At which biaxial strain in the (0001) plane does the density of Li2TaNbO6 (R3) reach 5.419 g/cm³, to within 0.020 g/cm³? Calculations with PBE in VASP 6.6.1 answer this. Runs are possible only at -1.2, 0, +1.2 and +2.4 %.

The search begins at 0 %, which gives 5.541 g/cm³. The value so far is too high. Since stretching a crystal usually lowers its density, the next setting is +2.4 %, on the side this points to. It gives 5.313 g/cm³.

A straight line through the two latest points meets the target at roughly +1.3 %. Next is +1.2 %, the nearest available, giving 5.427 g/cm³. This lies close enough to the target of 5.419 g/cm³, and the search stops after three runs.